# Search among point defects in crystals that contain tantalum for a target defect formation energy

Among 9 point defects in crystals that contain tantalum, the one with a defect formation energy of 0.893 eV, within 0.200 eV, is sought. The defect formation energy is calculated with PBE in GPAW for one candidate at a time. The maximum shift of a host atom of each candidate, known from earlier calculations, is listed below.

```
candidate   crystal structure                                                      defect  max. shift of a host atom (Å)
TaNbGa6                  C2/m  Ga vacancy (next to 8 Ga, 1 Nb and 3 Ta), cell of 23 atoms                           0.18
TaGe2                  P6_222                                Ta vacancy, cell of 26 atoms                           0.14
TiTaNbC3                 P3m1                         Ti-on-Nb antisite, cell of 24 atoms                           0.02
ScTaO4                   Cmmm                                Sc vacancy, cell of 23 atoms                           0.51
Ta2Nb4AsP5                 Cm           Nb-on-Ta antisite (site 2 of 2), cell of 36 atoms                           0.01
TaC               zinc blende                                Ta vacancy, cell of 31 atoms                           0.15
Ta2W2Si7Ge               Imm2                  Si vacancy (site 2 of 7), cell of 23 atoms                           0.11
TaNb2C3                I4/mmm         C vacancy (next to 2 Nb and 4 Ta), cell of 29 atoms                           0.09
TaCu                     R-3m                            H interstitial, cell of 33 atoms                           0.16
```

Earlier results for point defects in crystals that contain tantalum show that those with a larger maximum shift of a host atom mostly have a higher defect formation energy. This is used to guide the choice of candidates.

The first candidate is the Ta vacancy in TaC, for which a defect formation energy of 4.097 eV is obtained.

The last result exceeds the target. A candidate with a smaller maximum shift of a host atom is therefore calculated: the Ti-on-Nb antisite in TiTaNbC3 (0.02 Å), which yields -0.659 eV.

From the last two results, a linear estimate points to a maximum shift of a host atom of roughly 0.06 Å. Among those left, the C vacancy in TaNb2C3 is closest with 0.09 Å. It returns 0.509 eV.

A linear estimate from the last two results places the target near a maximum shift of a host atom of 0.11 Å. The closest remaining candidate is the Si vacancy in Ta2W2Si7Ge, at 0.11 Å, which yields 2.893 eV.

The search was ended at this stage. According to the guiding rule and the values computed so far, a maximum shift of a host atom between 0.09 Å and 0.11 Å would be required. None of the untried candidates has a maximum shift of a host atom in that range. The closest value, 0.509 eV, was obtained for the C vacancy in TaNb2C3.